# Locating the pressure at which NiB (Cmcm) attains a prescribed volume per atom

Calculations with LDA in VASP 6.6.1 are used to determine the pressure at which NiB (Cmcm) attains a volume per atom of 7.58 Å³, to within 0.01 Å³. At our disposal are runs at the settings 0, 3, 6, 9 and 12 GPa and at no others, and it is within this set that the answer has to be found.

Starting at 0 GPa, one obtains 7.66 Å³. It is known that pressure lowers the volume per atom. With the current value too high, this fixes the side on which the search must continue, and the run with 6 GPa returned 7.51 Å³.

A linear estimate from the last two results places the target at about 3.2 GPa, so the next run is made at 3 GPa, the closest setting available, and gives 7.59 Å³. This meets the target 7.58 Å³ within the tolerance, which concludes the search after three runs.